Task: find the share of In replaced by Al that gives In2AsP (Pmn2_1) a Young's modulus of 83 GPa, within 2 GPa. The answer comes from PBEsol calculations done in VASP. A run can be set up at 0, 25, 50, 75 and 100 %, but not at any other setting.

The first setting is 0 %, and it gives 74 GPa.

The first result, from a setting at the edge of the range, falls short of the target. What is left lies on one side of that setting. The run with 25 % follows, and its result is 83 GPa. This is within the tolerance, and the search ends after two runs.